This problem asks for the strain along [100] under uniaxial stress that brings the uniaxial stress of Ti2I3Cl3 (Amm2) to -0.627 GPa, within 0.060 GPa. Each run is a PBE+D3(BJ) calculation in VASP 6.6.1. Calculations can be carried out only at the following settings: -1, -0.5, +0.5 and +1 %.

A first run is made at +1 %. It gives 0.558 GPa. It is known that more stretching needs more tensile stress. As the value so far is too high, the next setting lies on the side this indicates, and the run at -0.5 % gives -0.294 GPa. A straight line through the last two runs reaches the target at about -1.09 %. The nearest available setting is -1 %, which gives -0.617 GPa. This result is acceptable within the tolerance, which ends the search.